# Selection of crystals of three elements by volume per atom

Among 12 crystals of three elements, one is sought whose volume per atom equals 16.48 Å³, to within 0.60 Å³. Candidates are calculated one after another with PBE, using Quantum ESPRESSO. Each candidate's mean atomic mass has been determined previously and is shown below.

```
candidate          mean atomic mass (u)
LaAl2Pb2 (P-3m1)                  121.5
Mg4PdO6 (R-3c)                     27.2
WMoS6 (P4mm)                       59.0
BaAu4As2 (R-3m)                   153.6
CuAuSn2 (Pnnm)                    124.5
TaNO (C2/m)                        70.3
Ga5AsP4 (I-4m2)                    54.7
Nb2SeS (P-6m2)                     74.2
CaBe2Ge2 (P4/nmm)                  40.7
NbMnP2 (P-3m1)                     52.4
ZrTiGe2 (R-3m)                     71.1
Ti2AlCu (P4/mmm)                   46.6
```

For crystals of three elements, the mean atomic mass and the volume per atom have been found to rise together in most cases, which informs the selection of the next candidate.

Starting with Mg4PdO6, the calculated volume per atom amounts to 11.26 Å³. This result is too low, so a crystal with a higher mean atomic mass is taken next: WMoS6, whose mean atomic mass is 59.0 u. It gives 32.45 Å³. A linear estimate based on the last two calculations gives a mean atomic mass of approximately 35.0 u. The search continues with CaBe2Ge2, whose mean atomic mass of 40.7 u is the nearest available, and obtains 16.03 Å³. With 16.03 Å³, CaBe2Ge2 satisfies the target of 16.48 Å³, after three runs.